Biaxial strain in the (100) plane and the in-plane stress of SnSeS (Cm)

At which biaxial strain in the (100) plane does the in-plane stress of SnSeS (Cm) reach 1.4 GPa, within 0.2 GPa? PBE+D3(BJ) calculations in VASP answer this. Calculations are available only at -2.4, -1.2, +1.2 and +2.4 %.

The search begins at +1.2 % with a result of 0.8 GPa.

The last result is too low. As more stretching needs more tensile stress, the next candidate is +2.4 %, whose run gives 1.5 GPa.

The result lies within the tolerance, and the search stops here.